### Selecting among crystals that contain aluminium by transverse speed of sound

The candidates are 10 crystals that contain aluminium, and the target is a transverse speed of sound of 2.73 km/s, within 0.09 km/s. Calculations with SevenNet-l3i5 in SevenNet 0.13.0 treat them one at a time.

Earlier calculations give the mean nearest-neighbour distance of each candidate, listed in the table below.

```
candidate,mean nearest-neighbour distance (Å)
Al2GaSbAs2 (I-4m2),2.54
Al3Ni2Ru (P-3m1),2.52
YSc2AlN4 (I4/mmm),2.15
Lu2YAlN4 (R3m),2.30
Hf2AlB2 (Cmmm),2.24
MgSc2ZnAl2O8 (Imm2),1.98
YScAl4 (Pmma),2.87
SrZnAlSi2 (P3m1),2.65
Sc2AlInN4 (Cmmm),2.18
AlPd7 (I4/mmm),2.74
```

For crystals that contain aluminium, earlier results link a larger mean nearest-neighbour distance with a lower transverse speed of sound in most cases, which indicates where to look next.

For AlPd7, the first candidate, the result is 2.14 km/s.

This is too low, so a crystal with a smaller mean nearest-neighbour distance is next: Al2GaSbAs2, with 2.54 Å. It gives 2.53 km/s.

From a linear estimate, the target should correspond to a mean nearest-neighbour distance of about 2.44 Å. Next is Al3Ni2Ru, whose mean nearest-neighbour distance of 2.52 Å is nearest to that, giving 2.72 km/s.

This crystal is the one sought, which ends the search after three runs.